The aim is to find, among 10 crystals of three elements, a crystal whose minimum direct gap is 0.64 eV to within 0.10 eV. Each candidate is calculated in turn with r2SCAN using VASP 6.6.1. Before these calculations, all structures had been relaxed with PBEsol.

The mean atomic mass, known beforehand for all candidates, is given in the table below.

| candidate | structure | mean atomic mass (u) |
|---|---|---|
| Ti3SiO8 | Cmmm | 25 |
| CdP2O6 | P-31m | 30 |
| Rb4ZrSe4 | P-43m | 83 |
| MgGeO3 | C2/m | 29 |
| AgAsO2 | C2 | 54 |
| MgNb2O6 | Pbcn | 34 |
| ZrTi2O6 | C2 | 31 |
| Cd2TeSe | P3m1 | 108 |
| Ga3PN2 | I-4m2 | 45 |
| LuTeF | R-3m | 107 |

Since earlier results for crystals of three elements show that a higher mean atomic mass mostly comes with a smaller minimum direct gap, that relation is used to decide which candidate to try.

Ti3SiO8 was calculated first and gives a minimum direct gap of 2.00 eV. Being too high, this calls for a candidate with a mean atomic mass that is higher. AgAsO2, at 54 u, gives 2.84 eV. For AgAsO2 the value went the wrong way despite the rule of thumb, which shows that the mean atomic mass alone does not decide the outcome. Even so, the search goes on. As the result lies above the target, the search continues with LuTeF, where the mean atomic mass is higher at 107 u, and obtains 1.18 eV. That is too high, so the next candidate should have a mean atomic mass that is higher: Cd2TeSe, with 108 u. It gives 0.71 eV. This is the one we were after, which ends the search after four runs.